Search over strain along [110] under uniaxial stress for a target volume per atom of Sr2ZrTiO6 (I4/m)

At which strain along [110] under uniaxial stress does the volume per atom of Sr2ZrTiO6 (I4/m) come to 12.62 Å³, within 0.01 Å³? I used PET-MAD-S 1.6+D3(BJ) calculations in UPET 0.3.1 to find out. I can only run the calculation at the following settings: -2.25, -1.5, -0.75 and 0 %.

My first run was at 0 %, and the result is 12.76 Å³. So far the value is too high. Since stretching a crystal usually gives it more volume, I moved to -1.5 %, which gives 12.64 Å³. Not yet far enough, though in the right direction. At -2.25 % the result is 12.58 Å³. I stopped without a setting that matches. The target, 12.62 Å³, falls between the results at -2.25 % and -1.5 %, which are adjacent, and neither is close enough. The nearest result belongs to -1.5 % and is 12.64 Å³. Joining the two results by a straight line, I estimate that 12.62 Å³ would be reached at about -1.75 %.